Using VASP 6.6.1 with r2SCAN, I searched for the share of Pd replaced by Ni at which the volume per atom of Pd2B (Pnnm) comes to 9.30 Å³, within 0.20 Å³. For this check, the available settings are 0, 12.5, 62.5, 75 and 100 %, so the answer has to come from one of those.

Starting at 0 % gives 12.74 Å³. First run: an extreme setting, and the value is too high. There is nothing further out in that direction, so the search moves the other way. 62.5 % gives 10.51 Å³. The last two runs, joined by a straight line, hit the target at roughly 96 %. 100 % is the nearest setting I can use, and it gives 9.31 Å³. With 9.31 Å³ at 100 %, the target is met. The search took three runs in all.